**Crystals of space group I-4: screening by band gap**

This record asks which of 10 crystals of space group I-4 has a band gap of 3.85 eV, to within 0.08 eV. The band gap is calculated for one candidate at a time with LAK in VASP. The table below lists the mean nearest-neighbour distance of each candidate, taken from earlier calculations.

```
candidate	mean nearest-neighbour distance (Å)
Ca2WTeO8	1.93
LiLaMo2O8	1.90
BeSeO4	1.63
SnSiO4	1.67
Sr2WTeO8	1.95
WMoPb2O8	1.93
LiAgB2S4	2.10
SiGeO4	1.64
BeTeO4	1.66
WPb2TeO8	1.96
```

The choice was guided by earlier results for crystals of space group I-4: where the mean nearest-neighbour distance is larger, the band gap is mostly smaller. Starting with BeSeO4, the calculated band gap is 5.13 eV. The value is above the target, so LiLaMo2O8 is chosen for its larger mean nearest-neighbour distance of 1.90 Å. Its result is 3.96 eV. As the result exceeds the target, the next candidate has a larger mean nearest-neighbour distance. Ca2WTeO8 (1.93 Å) yields 3.80 eV. This crystal meets the target within the tolerance, and the search finished after three runs.